Calculations with PBEsol in SIESTA 5.4.2 were used to find the biaxial strain in the (0001) plane that brings the density of LiAsF6 (R-3) to 3.522 g/cm³ within 0.008 g/cm³. Calculations are available only at -1.6, -0.8, 0, +0.8 and +1.6 %.

The first run, at 0 %, gives 3.449 g/cm³. It is known that stretching a crystal usually lowers its density. As the value so far is too low, the next run used −1.6 % and yielded 3.527 g/cm³. This value lies within the tolerance of the target, and the search stops here. An interpolation between the runs gives about −1.497 % as the setting for exactly 3.522 g/cm³.